The task is to find, among 13 crystals of two elements, one with a volume per atom of 17.03 Å³, to within 0.60 Å³. Each candidate is calculated separately with BLYP+D3 in VASP 6.6.1.

Each candidate's mean atomic mass is known from the start and appears in the following table.

| candidate | mean atomic mass (u) |
|---|---|
| FeI2 (CdI2 type) | 103 |
| PbSe (rock salt) | 143 |
| TiS3 (P2_1/m) | 36 |
| LaTe (rock salt) | 133 |
| VS2 (CdI2 type) | 38 |
| TlF (Fmmm) | 112 |
| ZnS (wurtzite) | 49 |
| HgS (zinc blende) | 116 |
| LiF (rock salt) | 13 |
| TaS2 (CdI2 type) | 82 |
| Mg3Sb2 (P-3m1) | 63 |
| GaP (wurtzite) | 50 |
| ScF3 (ReO3 type) | 25 |

Within crystals of two elements, the volume per atom has mostly been larger where the mean atomic mass is higher, according to earlier results. This rule, limited to crystals of two elements, steers the choice of candidates.

The search starts with Mg3Sb2, which gives 26.43 Å³. Since the result lies above the target, we turn to a crystal with a lower mean atomic mass. This is LiF, at 13 u, and it gives 7.64 Å³. A linear estimate from the last two results places the target near a mean atomic mass of 38 u. The closest remaining candidate is VS2, at 38 u. It gives 18.18 Å³. A straight line through the last two results puts the target at a mean atomic mass of about 35 u. Of the candidates left, TiS3 comes nearest (36 u), and it gives 19.39 Å³. The result for TiS3 moved away from the target, against the rule of thumb, so the mean atomic mass is not all that counts. The search continues. Since the result lies above the target, we turn to a crystal with a lower mean atomic mass. This is ScF3, at 25 u, and it gives 16.87 Å³. The search ends with this crystal, after five runs.